In3Cu5O4 (C2): strain normal to the plane as controlled by biaxial strain in the (001) plane

The aim is to find the biaxial strain in the (001) plane at which In3Cu5O4 (C2) has a strain normal to the plane of -3.22 % (tolerance 0.30 %). Calculations were run with r2SCAN in VASP. The available settings are limited to -2, -1, +1 and +2 %.

At -1 %, the starting point, the result is 2.11 %.

The value so far is too high. Since a crystal that is stretched in a plane usually gets thinner across it, the next run used +2 %, which gave -3.08 %.

The result falls within the tolerance, which completes the search.